**Searching among crystals of space group P-3m1 for a chosen formation energy**

Among 8 crystals of space group P-3m1, we look for one whose formation energy is −0.8413 eV/atom, to within 0.0600 eV/atom. Each candidate is calculated separately with MACE-MPA-0, using MACE 0.3.16.

Before starting, it helps to recall the mean nearest-neighbour distance of the candidates, known from earlier calculations:

```
candidate  mean nearest-neighbour distance (Å)
Zr4Nb2CN5                                2.264
Al3Rh2                                   2.524
CoNiPd                                   2.567
ScBiO3                                   2.248
TaNb2CN2                                 2.193
Zr2HfO6                                  2.208
AlGaAg2O4                                2.023
EuMg2Sb2                                 2.967
```

To choose among the candidates, we use a trend seen in earlier results for crystals of space group P-3m1: those with a larger mean nearest-neighbour distance mostly show a higher formation energy.

1. The first candidate is ScBiO3, and its formation energy comes out as −2.3678 eV/atom.
2. The result is below the target. We therefore choose a candidate with a larger mean nearest-neighbour distance, namely Al3Rh2 at 2.524 Å, and obtain −0.8518 eV/atom.

Since this falls within the tolerance, this crystal is the answer, found after two runs.